Calculations with WC, carried out in FLEUR for one candidate after another, are used to find which of 11 crystals of space group I4/m has a band gap of 3.84 eV within 0.20 eV. Before these calculations, all structures were relaxed with PBE. Already available for all candidates is the mean atomic mass, listed in the following table.

| candidate | mean atomic mass (u) |
|---|---|
| ZrTiPb2O6 | 64.9 |
| Sr2HfTiO6 | 49.8 |
| Sr2TaGaO6 | 52.2 |
| Ca2TiSnO6 | 34.3 |
| Ca2ZrTiO6 | 31.5 |
| AgW4 | 168.6 |
| Al4W | 58.4 |
| Ni4Mo | 66.1 |
| Sr2ZrHfO6 | 54.1 |
| Sr2ZrSnO6 | 48.1 |
| W4Mo | 166.3 |

Previous results for crystals of space group I4/m indicate that a higher mean atomic mass mostly comes with a smaller band gap. Candidates are chosen with this in mind. The search starts with AgW4. Its band gap is 0.00 eV. Being too low, the value points to a lower mean atomic mass. Accordingly, Sr2ZrHfO6 (54.1 u) is calculated next, giving 3.79 eV. This crystal is the one sought, and the search ends after two runs.